# A search for a wanted effective hole mass among crystals of two elements

Which of 11 crystals of two elements has an effective hole mass of 2.50 mₑ, within 0.10 mₑ? Calculations in Quantum ESPRESSO with TPSS answer this, one candidate after another. The geometries come from an earlier relaxation with r2SCAN, a separate method.

The following table lists the minimum direct gap of the candidates. Each value is taken from earlier calculations.

| candidate | minimum direct gap (eV) |
|---|---|
| Cs2S3 (Cmc2_1) | 1.69 |
| HgF2 (fluorite) | 1.12 |
| BaO (rock salt) | 2.15 |
| Be2C (antifluorite) | 4.59 |
| K2S3 (Cmc2_1) | 1.61 |
| SrO (rock salt) | 3.55 |
| HfO2 (fluorite) | 3.94 |
| CaS2 (I4/mmm) | 1.75 |
| Rb2S3 (Cmc2_1) | 1.65 |
| ZrO2 (fluorite) | 3.92 |
| SrS (rock salt) | 3.09 |

Earlier results for crystals of two elements help here. In them, minimum direct gap and effective hole mass mostly move in opposite directions. The choice of candidate follows from this. CaS2 is the first candidate. It gives an effective hole mass of 0.77 mₑ. This result is too low. A crystal with a smaller minimum direct gap is tried next. That is HgF2, with a minimum direct gap of 1.12 eV. It gives 2.52 mₑ. The value meets the target of 2.50 mₑ. The search ends with this crystal.